**Search among crystals of four elements for a given Debye temperature**

This entry records a search among 9 crystals of four elements for one with a Debye temperature of 733 K, to within 20 K. Candidates are calculated one after another using PET-MAD-S 1.6 in UPET. The mean atomic mass of each candidate, known beforehand, is given in the table below.

```
candidate    structure  mean atomic mass (u)
Si3Ge4Pb2C         R3m                    80
CuPdSnSb          P3m1                   103
SnPbTeS         P4/mmm                   121
InCuAg2Au          R3m                   118
Al4GaInN6           Pm                    31
Ga3InSb2As2       P3m1                    90
Hf2SiGeO8         C2/m                    49
Li2SbPO6           R-3                    26
Sc2AlGaN4         Imm2                    30
```

In earlier work on crystals of four elements, crystals with a higher mean atomic mass have mostly shown a lower Debye temperature. The next candidate is chosen with this in mind.

Starting with InCuAg2Au, the result was 158 K. Too low. Following the rule of thumb, Al4GaInN6 was chosen next for its lower mean atomic mass of 31 u, and it gave 724 K. The result matches the target of 733 K, so this is the crystal that was looked for. The search took two runs.